**Matching a wanted density with one of the crystals that contain gallium**

Which of 11 crystals that contain gallium has a density of 2.9 g/cm³, within 0.1 g/cm³? We calculate the density for one candidate at a time, with PBEsol in SIESTA 5.4.2.

Each candidate's mean atomic mass is already available:

```json
[
  {"candidate": "LuGaO3", "structure": "P6_3/mmc", "mean atomic mass (u)": 58.5},
  {"candidate": "Ga2In2SbAs3", "structure": "Cm", "mean atomic mass (u)": 89.5},
  {"candidate": "VGaS4", "structure": "Cmmm", "mean atomic mass (u)": 41.5},
  {"candidate": "GaInTe2", "structure": "R-3m", "mean atomic mass (u)": 109.9},
  {"candidate": "CsGaSeO", "structure": "Pmm2", "mean atomic mass (u)": 74.4},
  {"candidate": "NaGaS2", "structure": "I-42d", "mean atomic mass (u)": 39.2},
  {"candidate": "NaGaSnS4", "structure": "I-4", "mean atomic mass (u)": 48.5},
  {"candidate": "GaAgSO", "structure": "P3m1", "mean atomic mass (u)": 56.4},
  {"candidate": "GaInAsP", "structure": "R3m", "mean atomic mass (u)": 72.6},
  {"candidate": "Ga4InSb3N2", "structure": "R3m", "mean atomic mass (u)": 78.7},
  {"candidate": "YGa4InN6", "structure": "P3m1", "mean atomic mass (u)": 47.2}
]
```

We can use a trend from earlier results: in crystals that contain gallium, a higher mean atomic mass usually comes with a higher density.

Candidate one is Ga4InSb3N2, and its density is 5.8 g/cm³. Too high. We pick a crystal with a lower mean atomic mass, NaGaS2 (39.2 u), and get 2.9 g/cm³. That is close enough to the target of 2.9 g/cm³, so this crystal is the answer.